### Screening crystals of space group R-3m that contain nitrogen for a target density

To find which of 13 crystals of space group R-3m that contain nitrogen reaches a density of 11.31 g/cm³, to within 0.20 g/cm³, the candidates go through PET-OMat-S calculations in UPET 0.3.1 one at a time.

For each candidate, the table below gives its mean atomic mass, which is known beforehand.

| candidate | mean atomic mass (u) |
|---|---|
| Sr2N | 63 |
| TaCrN2 | 65 |
| Sc7InN8 | 34 |
| LiNbN2 | 32 |
| ScBN2 | 21 |
| YAl4N5 | 27 |
| Ti3NbN4 | 37 |
| YSc2Al2N5 | 30 |
| NbMoN2 | 54 |
| Zr2CN | 52 |
| CdSiN2 | 42 |
| ZrNbN2 | 53 |
| Sc5Al2N7 | 27 |

Earlier results for crystals of space group R-3m that contain nitrogen show that those with a higher mean atomic mass mostly have a higher density. This guides the choice of the next candidate.

The first candidate is CdSiN2, with a density of 4.36 g/cm³. That is too low, so the next candidate should have a higher mean atomic mass: TaCrN2, at 65 u. It gives 11.21 g/cm³. That matches the target of 11.31 g/cm³ within the tolerance, so the search ends with this crystal.